### Selecting from crystals of space group R3m by Debye temperature

Here the question is which of 12 crystals of space group R3m reaches a Debye temperature of 177.7 K, within 7.0 K. The candidates are calculated with SevenNet-l3i5 in SevenNet 0.13.0, one at a time. Each candidate's mean nearest-neighbour distance has been calculated before, and the values are summarised below.

| candidate | mean nearest-neighbour distance (Å) |
|---|---|
| GeSnTeSe | 2.863 |
| Al2CoCu2 | 2.530 |
| VMoC | 2.052 |
| Ti3NbCo8 | 2.483 |
| CaZrNi2Sb2 | 2.650 |
| Al4Sb2AsP | 2.526 |
| Al2GaIn2P5 | 2.411 |
| ScAl2Ga2N5 | 1.950 |
| Al2AsP | 2.404 |
| In4AsP2N | 2.439 |
| GaBSbAs | 2.238 |
| BaTiO3 | 2.061 |

Earlier results for crystals of space group R3m show that those with a larger mean nearest-neighbour distance mostly have a lower Debye temperature, and this guides the choice of candidates. The first candidate is VMoC, with a Debye temperature of 429.7 K. This is above the target. A larger mean nearest-neighbour distance should help. CaZrNi2Sb2 has a mean nearest-neighbour distance of 2.650 Å, and its result is 276.9 K. Too high. GeSnTeSe, with a larger mean nearest-neighbour distance of 2.863 Å, comes next. It yields 173.0 K. This crystal therefore meets the target, and the search stops after three runs.